The aim is to find the biaxial strain in the (10-10) plane at which YZnGaO4 (R3m) has a density of 5.245 g/cm³, within 0.008 g/cm³. Method: PBE in CP2K. Runs are possible only at the following settings: -1.6, -0.8, 0, +0.8 and +1.6 %.

The search starts at 0 %, with a result of 5.330 g/cm³. The current value is too high. It is known that stretching a crystal usually lowers its density. This points to +1.6 %, and the run there gives 5.245 g/cm³. This is within the tolerance of the target, so the search ends.